The question is which of 10 crystals of space group Cmc2_1 has a shear modulus within 2 GPa of 24 GPa. Calculations with SevenNet-0 in SevenNet are made for one candidate after another.

The table below lists the volume per atom for each candidate. The values come from earlier calculations.

| candidate | volume per atom (Å³) |
|---|---|
| Co3Rh | 11.65 |
| Co3Ru | 11.57 |
| Si2P2S | 20.14 |
| Si2N2O | 12.18 |
| Ag2CS3 | 20.69 |
| Zn2GaNO2 | 12.24 |
| Ti2SN2 | 18.63 |
| Ti2N2O | 16.49 |
| Ge2N2O | 14.30 |
| NiPt3Si4 | 14.66 |

Among crystals of space group Cmc2_1, a larger volume per atom mostly goes with a lower shear modulus, as earlier results show. The search uses this to choose the next candidate. The first candidate is Ag2CS3. Its shear modulus comes out as 7 GPa. A result that is too low calls for a smaller volume per atom. The candidate Ti2SN2 has 18.63 Å³. It yields 14 GPa. A straight line through the last two points indicates a volume per atom of about 15.69 Å³, and Ti2N2O, whose volume per atom of 16.49 Å³ is the nearest among the rest, returns 24 GPa. The target was 24 GPa, and this result lies within the tolerance. This crystal is therefore the one that was sought.